The goal is a minimum direct gap of 0.459 eV, within 0.070 eV. There are 10 crystals that contain cadmium to choose from, and each is calculated with r2SCAN in the unnamed code only when needed. Structures were not relaxed with the method used here but earlier, with PBEsol. Known in advance is the mean atomic mass of each candidate, as listed here:

```
candidate   structure  mean atomic mass (u)
ZnCdO2           P3m1                    52
MgCd4O5            Cm                    55
GaInCdO4          R3m                    52
Zn2CdO3          Imm2                    49
CaCdGeP2       P6_3mc                    57
MgZn4Cd3O8         Cm                    47
CdSnO3            R-3                    56
Zn3CdO4          P3m1                    47
ZnCd5O6            Cm                    60
ZnCdSi2O6          R3                    33
```

To pick the next candidate, we use a trend seen in earlier results for crystals that contain cadmium: a higher mean atomic mass mostly comes with a smaller minimum direct gap.

As a first candidate, MgCd4O5 gives 0.550 eV. That is too high, so the next candidate should have a higher mean atomic mass: CdSnO3, with 56 u. It gives 1.866 eV. The result for CdSnO3 moved away from the target, against the rule of thumb, so mean atomic mass is not all that counts. The search goes on. With the value above the target, ZnCd5O6 is chosen for its higher mean atomic mass of 60 u. It yields 0.480 eV. This crystal matches the target of 0.459 eV within the tolerance, so it is the one we were looking for.